Biaxial strain in the (0001) plane and the minimum direct gap of Cd2PI (P3m1)

This section determines, by rSCAN calculations in Quantum ESPRESSO, the biaxial strain in the (0001) plane for which the minimum direct gap of Cd2PI (P3m1) is 0.22 eV, within 0.01 eV. These calculations used structures relaxed in advance with rev-vdW-DF2. The admissible settings for a run are limited to -2.4, -1.6, -0.8 and 0 %.

The initial run is made at 0 % and gives 0.29 eV. At the limit of the range the value obtained was higher than required. The search therefore moves inward to -1.6 %, for which the calculation gives 0.22 eV. This result lies within the tolerance, and the search ended.